Tuning the strain along [1-100] under uniaxial stress to reach a chosen transverse strain in TaWSe4 (P-3m1)

The goal is a transverse strain of -0.147 % for TaWSe4 (P-3m1), within 0.030 %. We look for the strain along [1-100] under uniaxial stress that gives it. The runs use PBE+D3(BJ) in VASP. Nothing between the listed points is computed. The available settings are -1.6, -0.8, +0.8 and +1.6 %.

The first run is at -1.6 %. It gives 0.283 %. The value came out too high. What we know is that a crystal that is stretched in one direction usually shrinks across it. So +0.8 % is the sensible next step. It gives -0.143 %. This is close enough to -0.147 %. We are done, after two runs.